Finding the biaxial strain in the (001) plane that gives SiGe (Pmna) the wanted density

The question here is at which biaxial strain in the (001) plane the density of SiGe (Pmna) reaches 3.97 g/cm³, within 0.01 g/cm³. I answer it with calculations using r2SCAN in VASP. The calculations can be set up at -3, -2, -1 and 0 %, and at no other settings.

Starting at 0 %, the calculation gives 3.92 g/cm³. The value so far is too low. Since stretching a crystal usually lowers its density, the next run moves to -2 %, which gives 4.02 g/cm³.

From the last two runs, a linear estimate gives -1.0 %. The closest setting available is -1 %, and it gives 3.97 g/cm³. This meets the target of 3.97 g/cm³ within the tolerance, which ends the search.